One of 11 crystals of space group Pmm2 that contain copper is to be identified whose bulk modulus comes to 133 GPa, within 2 GPa. The candidates are calculated in turn with SevenNet-l3i5 in SevenNet 0.13.0.

From earlier calculations, the mean nearest-neighbour distance of the candidates is as follows.

```
candidate    mean nearest-neighbour distance (Å)
Cu3Pd3Sn2                                 2.6972
AlCu6Ge                                   2.5937
CuAg5Sn2                                  2.9086
AlGaCu6                                   2.5915
Al2Ni2Cu3Ag                               2.5444
AlCu6Sn                                   2.5955
Cu5PdSn2                                  2.6599
Co2Ni2Cu3Pd                               2.4870
AlCu6Si                                   2.5542
Cu5Ag7Sn3Sb                               2.8023
InCuAg2                                   2.8543
```

Earlier results for crystals of space group Pmm2 that contain copper show that those with a larger mean nearest-neighbour distance mostly have a lower bulk modulus. This guides the choice of the next candidate.

Starting with CuAg5Sn2, one obtains 83 GPa. This is too low, so a crystal with a smaller mean nearest-neighbour distance is taken next: Cu3Pd3Sn2, with a mean nearest-neighbour distance of 2.6972 Å. It gives 126 GPa. A linear estimate from the last two results puts the target near a mean nearest-neighbour distance of 2.6628 Å. The closest remaining candidate is Cu5PdSn2, with 2.6599 Å, which yields 114 GPa. Contrary to expectation, the calculation for Cu5PdSn2 moves the result away from the target. The mean nearest-neighbour distance is therefore not decisive by itself. The search is continued. Being below the target, the result points to a crystal with a smaller mean nearest-neighbour distance. For AlGaCu6, with 2.5915 Å, the calculation gives 134 GPa. The crystal thus meets the target of 133 GPa, and no further candidate is examined.